## Finding the share of Al replaced by Ti that gives AlN (rock salt) a chosen volume per atom

Our target is a volume per atom of 8.26 Å³ for AlN (rock salt), with a tolerance of 0.05 Å³. The setting we vary is the share of Al replaced by Ti, and each run uses PBEsol in VASP. The workflow can run calculations only at 0, 25, 50, 75 and 100 %.

Our first setting is 25 %. The result is 8.65 Å³. The result lies above the target. A second run at 75 % is needed to find the direction, and it gives 9.14 Å³.

The last step went the wrong way, so the next run is at 0 %, on the other side. It gives 8.27 Å³. The result is within the tolerance, which ends the search.